### Finding a match in band gap among crystals that contain sulfur

The question is which of 12 crystals that contain sulfur has a band gap of 0.7 eV, within 0.1 eV. I calculated the band gap with G0W0@HSE06 in VASP, one candidate at a time. The atomic positions and cells were relaxed with r2SCAN first, and the calculations here were run on those structures. Here are the candidates with their known mean atomic mass:

```
candidate,structure,mean atomic mass (u)
MgZnS2,R3m,38.45
HfSnS4,I-4,70.91
GaAgHg2Se3S,Cm,105.97
Al2TeS2,I4_1md,49.14
NaIrS2,P-3m1,69.83
ZnAu2SnSe3S,Cm,105.88
ZnAg2SnS4,Ama2,66.01
CuInS2,I-42d,60.62
AlGa3Te2S4,Cm,61.96
Hf3SnS8,P2,75.89
Ga2TeS2,I4_1md,66.23
InAgS2,R-3m,71.70
```

What helps here is that, in earlier results for crystals that contain sulfur, a higher mean atomic mass has mostly come with a smaller band gap. So the mean atomic mass can guide which one to check.

Starting with NaIrS2, the calculated band gap is 2.4 eV.

Since the result is above the target, I picked a crystal with a higher mean atomic mass, ZnAu2SnSe3S with 105.88 u, and got 0.7 eV.

This one meets the target of 0.7 eV, so the search ends here after two runs.